### Finding the biaxial strain in the (001) plane that gives Hf2SiSnO8 (I-4m2) a chosen minimum direct gap

The biaxial strain in the (001) plane is adjusted until the minimum direct gap of Hf2SiSnO8 (I-4m2) lies within 0.01 eV of 3.52 eV. Each run uses LDA as implemented in Quantum ESPRESSO 7.5. Only the settings 0, +1, +2 and +3 % are accessible in the calculations.

The first run, at 0 %, gives 3.60 eV.

The first run was made at an extreme setting. Its result was too high. This left only the settings on one side as candidates. The next choice was +2 %, which gave 3.52 eV. The result meets the target of 3.52 eV within the tolerance. No further run is needed, and the search ends after two runs.